The target here is a strain normal to the plane of -1.00 % for Sn5Se4S (R-3m), accepted within 0.10 %. Runs at different values of the biaxial strain in the (0001) plane are calculated with LDA in CP2K 2026.2 until one meets it. The set of settings for which runs can be carried out is fixed to -1, -0.5, +0.5 and +1 %.

A first run is made at +0.5 %. It gives -0.48 %.

A result that is too high can be corrected with a known relation, namely that a crystal that is stretched in a plane usually gets thinner across it. Following it, the search continues at +1 %, which gives -0.99 %. With this result inside the tolerance, the workflow stops, having used two runs in total.